We seek the strain along [0001] under uniaxial stress for which the mean nearest-neighbour distance of WMoN2 (P-3m1) equals 2.1929 Å within 0.0006 Å. The calculations are done with optB88-vdW using SIESTA. Only the settings -1, -0.5, 0, +0.5 and +1 % were available for the runs.

A first calculation at 0 % returns 2.1904 Å. The result so far is too low. It is known that stretching a crystal usually moves its atoms apart. The next run therefore uses +1 %. It gives 2.1963 Å. A linear estimate from the last two points puts the target near +0.42 %. We run at +0.5 %, the closest setting available. The result is 2.1933 Å. The result falls within the tolerance. In total, the search took three runs.

The table below lists all runs described above, in the order in which they were made.

| strain (%) | mean nearest-neighbour distance (Å) |
|---|---|
| 0 | 2.1904 |
| 1 | 2.1963 |
| 0.5 | 2.1933 |